The task is to find the strain along [100] under uniaxial stress at which Ga3P2N (Cc) has a band gap of 1.01 eV, to within 0.01 eV. The calculations use PBEsol in Quantum ESPRESSO 7.5. Only the following settings are available for runs: 0, +1, +2 and +3 %.

We begin at +3 % and obtain 0.87 eV. An initial calculation at the limit of the range gave a value below the target. Only settings in one direction are therefore left, and +1 % follows with 1.01 eV. That is within the tolerance, and the search is complete.